The question was at which strain along [010] under uniaxial stress the minimum direct gap of Si2CN4 (P2_1/m) would reach 2.60 eV, within 0.02 eV. Calculations with r2SCAN in VASP were used to answer it. Relaxation of the crystal structures had been carried out earlier, with PBEsol. Calculations could be performed at -1, 0, +1 and +2 %, and at these settings alone.

At 0 %, the first calculation yielded 2.77 eV. As the result lay above the target and the direction was not yet known, a second run was made at +2 %. This gave 2.47 eV.

A linear estimate from the last two runs placed the target near +1.1 %. The run was made at the nearest available setting, +1 %, and gave 2.60 eV. Since the value was within the tolerance, the search concluded, having required three runs in all.